**Tuning the minimum direct gap of Mo3Te2S4 (single layer) by strain along a shortest lattice vector under uniaxial stress**

The question is which strain along a shortest lattice vector under uniaxial stress brings the minimum direct gap of Mo3Te2S4 (single layer) to 1.524 eV, within 0.004 eV. Each run uses PBEsol in GPAW. Available settings for runs: -1.6, -0.8, 0, +0.8 and +1.6 %, and none in between.

The search starts at 0 % and gets 1.591 eV. Too high so far. With a single run the direction is unknown, so -1.6 % is tried next: 1.613 eV. Wrong direction. The next run, at +0.8 % on the other side, gives 1.560 eV. The last two runs, joined by a straight line, point to about +2.43 %. +1.6 % is the closest available and gives 1.525 eV. The result lies within tolerance, and the search is complete after four runs.